The band gap of TiSiO4 (P2) is to be brought to 3.670 eV, within 0.005 eV, by adjusting the strain along [010] under uniaxial stress. Each setting is calculated with PBEsol using the unnamed plane-wave code. Calculations are available only at the following settings: -3.6, -2.4, -1.2 and 0 %.

Starting at 0 %, the result is 3.573 eV. The search proceeds to -2.4 % and obtains 3.611 eV. This follows from the first run, made at the edge of the range, having returned too low a value, which left only one side to explore. That moved towards the target without reaching it, so the search goes further, to -3.6 %, which gives 3.669 eV. This is within the tolerance, and the search ends after three runs.

The complete record of these runs follows, arranged in the order in which they were performed.

<table>
<tr><th>strain (%)</th><th>band gap (eV)</th></tr>
<tr><td>0</td><td>3.573</td></tr>
<tr><td>-2.4</td><td>3.611</td></tr>
<tr><td>-3.6</td><td>3.669</td></tr>
</table>